## Screening crystals of space group I-42m by linear thermal expansion coefficient at 300 K

The search covers 13 crystals of space group I-42m and looks for a linear thermal expansion coefficient at 300 K of 35.9 ×10⁻⁶/K ± 1.0 ×10⁻⁶/K. Each candidate gets its own PBEsol calculation in VASP.

Earlier calculations give the formation energy of each candidate:

\begin{tabular}{lr}
\hline
candidate & formation energy (eV/atom) \\
\hline
ZnCu2GeTe4 & -0.141 \\
Cs2HgSnTe4 & -0.574 \\
Cu2HgSiSe4 & -0.281 \\
ZnAg2SnS4 & -0.379 \\
Ga3InP4 & -0.344 \\
InB3P4 & -0.089 \\
Rb2HgSnTe4 & -0.552 \\
Cu2HgSiS4 & -0.440 \\
In4AsP3 & -0.199 \\
In4SbP3 & -0.145 \\
Zr3HfO8 & -3.567 \\
Rb3TaO8 & -1.515 \\
Rb3VO8 & -1.393 \\
\hline
\end{tabular}

The choice follows a trend seen in earlier results for crystals of space group I-42m. Those with a higher formation energy mostly have a smaller linear thermal expansion coefficient at 300 K.

1. We start with Rb2HgSnTe4. Its linear thermal expansion coefficient at 300 K comes out as 28.6 ×10⁻⁶/K.
2. The result falls short of the target. We move to a lower formation energy and pick Rb3VO8 (-1.393 eV/atom), which gives 36.3 ×10⁻⁶/K.

This crystal is the one the search looks for, and the search ends after two runs.